This section asks which pressure gives CdTe (zinc blende) a lattice parameter a of 6.30 Å, within 0.02 Å, and answers it with PBEsol calculations in VASP. Calculations can be done at 0, 1.5, 3 and 6 GPa and at no other setting.

Starting at 0 GPa, the result is 6.49 Å. It is known that pressure usually shortens the lattice parameters. With the current value too high, the search continues at 3 GPa, which yields 6.36 Å.

The last change went the right way without reaching the target. Continuing to 6 GPa gives 6.26 Å. The results for the adjacent settings 3 GPa and 6 GPa enclose 6.30 Å, yet each lies outside the tolerance. The closest result belongs to 6 GPa and amounts to 6.26 Å. Joining the two results by a straight line gives an estimate of about 4.8 GPa for the target.